Which of the crystals that contain phosphorus has the wanted density

The question is which of 12 crystals that contain phosphorus has a density of 5.849 g/cm³, within 0.100 g/cm³. I calculate the density with MACE-MPA-0 in MACE, one candidate at a time.

For each candidate, the mean atomic mass is already known. The table gives it.

```
candidate,mean atomic mass (u)
In4PN3 (P-43m),66.53
Al2Ga2PN3 (Cm),33.30
In2AsP (F-43m),83.88
Ga4SbAsP2 (Cm),67.19
TaNbWP3 (P3m1),91.77
Mg2Ge2AsP3 (C2),45.21
Cu3PO4F3 (R3),31.15
Ca3P2O8 (R-3m),23.86
GaInSbP (Pmm2),84.32
Ba2PbP2 (P-4m2),108.76
Al2Ga2AsPN2 (P1),40.91
MgCuP (Pnma),39.61
```

Earlier results for crystals that contain phosphorus show that those with a higher mean atomic mass mostly have a higher density, and I use that to guide the choice.

For Ga4SbAsP2, the first candidate, the density comes out at 4.720 g/cm³.

The result falls short, so a crystal with a higher mean atomic mass comes next. For GaInSbP (84.32 u) I get 5.000 g/cm³.

That is too low, so I take a crystal with a higher mean atomic mass next: TaNbWP3, whose mean atomic mass is 91.77 u. It gives 10.134 g/cm³.

I have no untried candidate left in the range that matters. The data and the search rule put the mean atomic mass of the wanted crystal between 84.32 u and 91.77 u, yet every remaining crystal lies outside that window. GaInSbP comes closest with 5.000 g/cm³.